Finding a target formation energy among crystals of space group R3 that contain germanium

Which of 10 crystals of space group R3 that contain germanium has a formation energy of -0.822 eV/atom, within 0.070 eV/atom? We calculate the formation energy with PBEsol in VASP, one candidate at a time. We already know the volume per atom of every candidate from earlier calculations. Here they are.

\begin{tabular}{lr}
\hline
candidate & volume per atom (Å³) \\
\hline
Li2WGeS6 & 18.808 \\
Al3Pd3PtGe & 14.462 \\
ZnCdGeSnO6 & 11.447 \\
Li2MoGeS6 & 18.702 \\
AlInGeSnO6 & 11.609 \\
Ru3WGe4 & 14.383 \\
Zr3Ge3N8 & 12.483 \\
Li2CrGeS6 & 17.523 \\
Ge7Sn5 & 27.514 \\
Cd2SiGeO6 & 10.909 \\
\hline
\end{tabular}

Among crystals of space group R3 that contain germanium, earlier results link volume per atom and formation energy: those with a larger volume per atom mostly have a higher formation energy. This helps us pick.

For Cd2SiGeO6, the first candidate, the formation energy is -1.826 eV/atom.

Below the target. Next candidate: Li2WGeS6, with a larger volume per atom of 18.808 Å³. Result: -0.619 eV/atom.

From a straight line through the two most recent points, a volume per atom of about 17.480 Å³ is expected to meet the target. Among those left, Li2CrGeS6 (17.523 Å³) is nearest, and its result is -0.527 eV/atom.

Li2CrGeS6 breaks the rule of thumb. Its result moved away from the target. Clearly volume per atom is not the only factor. We go on. Since the result is too high, we choose a crystal with a smaller volume per atom. This is Al3Pd3PtGe, at 14.462 Å³. Its result is -0.841 eV/atom.

This crystal meets the target of -0.822 eV/atom. The search ends after four runs.